Pressure and the volume per atom of AlGa2AsN4 (P-4m2)

For AlGa2AsN4 (P-4m2), we look for the pressure at which the volume per atom equals 12.558 Å³ within a tolerance of 0.050 Å³. The answer is found by running PBE calculations in SIESTA 5.4.2 at several settings. The settings available for runs are 0, 3, 6, 9 and 12 GPa, and each run uses exactly one of them.

The first run, at 6 GPa, gives 12.227 Å³. The value so far was too low, and since pressure lowers the volume per atom, the search moved to 0 GPa, which gave 12.707 Å³.

According to a linear estimate based on the last two runs, the target is reached at about 1.9 GPa. The nearest available setting is 3 GPa, where the result is 12.459 Å³. No setting met the tolerance. 0 GPa and 3 GPa are neighbouring settings whose results lie on either side of the target of 12.558 Å³, but neither comes close enough. The closer of the two is 3 GPa, with 12.459 Å³, and a straight line between the two results reaches the target at about 1.8 GPa.